Finding the biaxial strain in the (010) plane at which AgW3 (P2/m) reaches a target volume per atom

Exercise: at which biaxial strain in the (010) plane does the volume per atom of AgW3 (P2/m) reach 16.79 Å³, within 0.03 Å³? Calculations with PBE in VASP answer this. The search is restricted to 0, +1, +2 and +3 %, since no other settings can be run.

Start at 0 %: the result is 16.45 Å³.
Because stretching a crystal usually gives it more volume, a result that is too low calls for +1 % next. It gives 16.62 Å³.
A linear estimate gives about +2.0 %. The nearest setting that can be run is +2 %. It gives 16.79 Å³.
Close enough to 16.79 Å³, within the tolerance. Done.